At which pressure does the maximum zone-centre phonon frequency without LO shift of AlNi3 (Fm-3m) come to 342.1 cm⁻¹, within 2.0 cm⁻¹? Calculations with MACE-MPA-0, run in MACE, are used to answer this. The available settings are limited to 0, 3, 6 and 12 GPa.

First, 3 GPa is tried, giving 312.0 cm⁻¹. Too low. Since one run does not show which way to go, 0 GPa is tried next and gives 300.6 cm⁻¹.

A straight line through the two latest results meets the target at about 10.9 GPa. The setting 12 GPa is taken as nearest and gives 342.9 cm⁻¹. The target of 342.1 cm⁻¹ is met within the tolerance. The search is complete after three runs.

The runs are collected in the following table, in the order in which they were carried out.

| pressure (GPa) | max. phonon at Γ, no LO shift (cm⁻¹) |
|---|---|
| 3 | 312.0 |
| 0 | 300.6 |
| 12 | 342.9 |